## Picking from crystals of space group P4/mmm the crystal closest to a target volume per atom

Which of these 10 crystals of space group P4/mmm has a volume per atom of 9.25 Å³, within 0.60 Å³? We find out by calculating one candidate after another with PBE in VASP. The mean atomic mass of every candidate is already known:

```
candidate	mean atomic mass (u)
TaSi3	66
Be3CdS2	34
Tl2Sn2H5	72
GeSb4Se	106
Y	89
KZn5Ir	80
HfBr	129
SrCdCl4	57
TbW2Si3	102
BN	12
```

Earlier results on crystals of space group P4/mmm link the two properties. Where the mean atomic mass is higher, the volume per atom is mostly larger as well, and this guides which candidate to try. First candidate: KZn5Ir. Its volume per atom comes out at 22.27 Å³. The result is above the target, so we move to a lower mean atomic mass. BN has 12 u and gives 9.58 Å³. This crystal meets the condition, and the search ends here.